### Finding a crystal with a target c-axis phonon-limited resistivity at 300 K among crystals of space group P-3m1

Among 9 crystals of space group P-3m1, I look for a c-axis phonon-limited resistivity at 300 K of 18.0 μΩ cm within 0.9 μΩ cm. Each candidate is calculated in turn with PBEsol in the unnamed plane-wave code. The Drude plasma energy of each candidate is known from earlier calculations and is listed in the table below.

```
candidate	Drude plasma energy (eV)
Al3Ni2	5.4
Zr2HfC3	3.3
In3Au2	7.4
Al3Pd2	5.9
Ti2NbC3	5.0
TiAl2Ru3	4.5
W2Mo	8.0
HfTaC2	5.0
Y3Mg2In	2.6
```

Since earlier results for crystals of space group P-3m1 mostly pair a higher Drude plasma energy with a lower c-axis phonon-limited resistivity at 300 K, I use the Drude plasma energy to pick which candidate to try.

The first candidate is Al3Ni2, for which I obtain 6.6 μΩ cm.

The value lies below the target, so I select TiAl2Ru3, with a lower Drude plasma energy of 4.5 eV. I find 17.4 μΩ cm.

The value agrees with 18.0 μΩ cm within the tolerance, so this crystal is the answer to the search.